Which of 9 crystals of space group P3m1 that contain sulfur has a minimum optical phonon frequency of 31.6 cm⁻¹, to within 0.9 cm⁻¹? The minimum optical phonon frequency is calculated with PBEsol+D3 in SIESTA, one candidate at a time. From earlier calculations, the volume per atom of each candidate is already known, as listed below.

```
candidate   volume per atom (Å³)
CdHgSeS                     25.6
Mg4TeS3                     24.8
Al2CS                       15.3
Cd4TeS3                     25.9
In4TeSe2S                   29.3
MgCd3Se2S2                  25.1
Al4Se3S                     23.5
Zn4TeS3                     20.6
Ga2In2Se3S                  25.7
```

In earlier results for crystals of space group P3m1 that contain sulfur, those with a larger volume per atom have mostly had a lower minimum optical phonon frequency, so we choose candidates with this in mind.

The search opens with Al4Se3S, which gives 25.5 cm⁻¹.

The result is below the target. The next candidate should have a smaller volume per atom, and Zn4TeS3, at 20.6 Å³, gives 32.1 cm⁻¹.

This is the crystal we were looking for, so the search ends here.